The question here is at which biaxial strain in the (010) plane the in-plane stress of SrNb2C2 (P2/m) comes to 5.09 GPa, to within 0.50 GPa. Calculations with PBEsol in Quantum ESPRESSO 7.5 are used to find it. For this question, results are available only for -2, -1, +1 and +2 %.

At +1 %, the first calculation yields 2.48 GPa.

We know that more stretching needs more tensile stress. With the current value too low, this points to +2 % as the next setting, and the run there gives 4.75 GPa. This value is close enough to the target, so the search is finished.